## Search for a target effective hole mass among crystals of space group R3c

This section searches 9 crystals of space group R3c for a crystal with an effective hole mass of 0.443 mₑ, allowing a deviation of 0.070 mₑ. Calculations with r2SCAN in GPAW are carried out for one candidate after another. The following table summarizes the band gap of the candidates, as obtained in earlier calculations.

<table>
<tr><th>candidate</th><th>band gap (eV)</th></tr>
<tr><td>Ag3AsS3</td><td>1.32</td></tr>
<tr><td>Ag3AsO3</td><td>2.09</td></tr>
<tr><td>Ag3BiS3</td><td>1.08</td></tr>
<tr><td>Na3AsSe3</td><td>1.99</td></tr>
<tr><td>ScAlO3</td><td>5.22</td></tr>
<tr><td>CsGeF3</td><td>4.73</td></tr>
<tr><td>HfZnO3</td><td>4.27</td></tr>
<tr><td>CsSnF3</td><td>4.11</td></tr>
<tr><td>ZnSnO3</td><td>1.98</td></tr>
</table>

Earlier results for crystals of space group R3c show that those with a larger band gap mostly have a larger effective hole mass. This guides the choice of candidates.

For the first candidate, ZnSnO3, the calculated effective hole mass is 2.252 mₑ.

The value exceeds the target. The next choice is Ag3BiS3, which has a smaller band gap of 1.08 eV, and the calculation gives 0.478 mₑ.

That result is within the tolerance, so this is the crystal that was sought.